Finding a crystal with a given elastic constant C33 among crystals of space group P-4m2

Among 11 crystals of space group P-4m2, we look for an elastic constant C33 of 112.7 GPa with a tolerance of 1.0 GPa. The elastic constant C33 of each candidate is calculated with Stillinger-Weber in LAMMPS 22 Jul 2025, one at a time.

From earlier calculations, the volume per atom of every candidate is already known:

| candidate | volume per atom (Å³) |
|---|---|
| ZnCd2HgSe4 | 26.471 |
| Cd2TeS | 29.128 |
| Zn3CdSe4 | 23.934 |
| Hg2TeS | 29.085 |
| Zn6Te4SeS | 25.981 |
| Hg4Te3Se | 32.251 |
| Zn4TeSeS2 | 22.969 |
| Zn2TeS | 24.227 |
| ZnCd2HgS4 | 23.526 |
| Cd2TeSe | 30.734 |
| ZnCdSe2 | 25.110 |

The choice is guided by earlier results for crystals of space group P-4m2. In these, the crystals with a larger volume per atom mostly have a lower elastic constant C33.

Candidate 1 is Zn3CdSe4, with a calculated elastic constant C33 of 89.5 GPa. Too low. Following the rule of thumb, we pick Zn4TeSeS2, with a smaller volume per atom of 22.969 Å³. The result is 112.7 GPa. The value is within the tolerance. This crystal is therefore the one sought, and the search ends after two runs.